Among 14 crystals of space group P4/mmm, I look for an elastic constant C33 of 403.60 GPa within 10.00 GPa. Each candidate is calculated in turn with r2SCAN in the unnamed code.

From earlier calculations, I have the following values of mean nearest-neighbour distance for the candidates.

```
candidate  mean nearest-neighbour distance (Å)
TaAlIr2                                  2.640
TaAl5CuW                                 2.667
Sc2AlCo                                  2.792
ScAlN2                                   2.153
Lu2Ga8Cu                                 2.720
Ti2Al5Mo                                 2.748
AgRh3                                    2.666
In4CuPd                                  2.739
Ba2GaSbO6                                2.140
GaAlN2                                   2.067
BaCaSn2O6                                2.191
Na2TaNbO6                                2.135
Cu2AgRh                                  2.593
Ti3Cu2Mo                                 2.657
```

Among crystals of space group P4/mmm, a larger mean nearest-neighbour distance has mostly gone with a lower elastic constant C33 in earlier results, and I rely on this to choose among the candidates. I begin with In4CuPd and find an elastic constant C33 of 132.91 GPa. The value lies below the target, so I select Na2TaNbO6, with a smaller mean nearest-neighbour distance of 2.135 Å. I find 462.38 GPa. A linear estimate from the last two points gives a mean nearest-neighbour distance of about 2.243 Å. I therefore calculate BaCaSn2O6, with 2.191 Å the closest remaining, and get 312.72 GPa. The last two results, joined by a straight line, place the target at a mean nearest-neighbour distance of roughly 2.157 Å. I take ScAlN2, whose mean nearest-neighbour distance of 2.153 Å is closest, and obtain 409.23 GPa. The value agrees with 403.60 GPa within the tolerance, so this crystal is the answer to the search.